For Co2NiPtGe8 (C2/m) I look for the biaxial strain in the (001) plane that brings the mean nearest-neighbour distance to 2.458 Å within 0.001 Å. The runs are PBEsol calculations done in CP2K 2026.2. I can only run calculations at the following settings: -0.8, 0, +0.8 and +1.6 %.

I start at 0 % and obtain 2.453 Å. With the value too low at this point, I use the fact that stretching a crystal usually moves its atoms apart. Accordingly I run +0.8 % next, which gives 2.459 Å. This is within the tolerance, so I stop here. By interpolating between the runs I estimate that exactly 2.458 Å is reached at about +0.667 %.